Among 8 crystals that contain aluminium, which one has a transverse speed of sound of 2.784 km/s, within 0.080 km/s? I find out with MACE-MPA-0 calculations in MACE 0.3.16, one crystal at a time. The table below lists the volume per atom of each candidate, taken from earlier calculations.

```
candidate      structure  volume per atom (Å³)
Al2SiO5             Cmcm                  9.48
Al2S3               R-3c                 17.57
Al3NiIrRu           P3m1                 13.19
La2Sc8AlInN12       C2/m                 12.56
Ba3Al3Si2Ge          R32                 27.72
ScAl4Ga3N8            Cm                 11.51
TaAlO4              Cmmm                 10.62
Al4In2As3N3           Cm                 17.80
```

Among crystals that contain aluminium, earlier results show that a larger volume per atom mostly comes with a lower transverse speed of sound. So I use the volume per atom to decide which candidate to try.

For La2Sc8AlInN12, the first candidate, I get a transverse speed of sound of 4.364 km/s.

The result is above the target. I therefore choose Al4In2As3N3, with a larger volume per atom of 17.80 Å³, and get 2.745 km/s.

With this result I have found the crystal I was looking for.